### Pressure required for a target change in volume per atom in Mo3Sb7 (Im-3m)

For Mo3Sb7 (Im-3m), the pressure that gives a change in volume per atom of −1.387 % within 0.200 % is determined with PBE, using VASP 6.6.1. No settings other than 1, 2, 3 and 4 GPa can be used for runs.

A value of −0.901 % results from the initial run at 1 GPa.
2 GPa was chosen next and gave −1.756 %. It was selected because the first run, made at an extreme setting, gave a value that was too high, which leaves only the settings on one side.
Between the adjacent settings 1 GPa and 2 GPa the result passes −1.387 %, but neither run is within the tolerance. The search therefore ends with no setting found. −1.756 %, for 2 GPa, is the closest value, and a straight line between the two results reaches −1.387 % at about 1.6 GPa.